Aim: find the biaxial strain in the (0001) plane at which the density of LaYScAlO6 (R3) reaches 5.65 g/cm³, within 0.01 g/cm³. Calculations with MACE-MPA-0+D3(BJ) in MACE answer this. The choice of setting is limited to -0.8, 0, +0.8 and +1.6 %.

The first run, at 0 %, gives 5.59 g/cm³.

The value so far is too low. Since stretching a crystal usually lowers its density, the next setting is -0.8 %. It gives 5.65 g/cm³. This lies within the tolerance. The search is complete after two runs.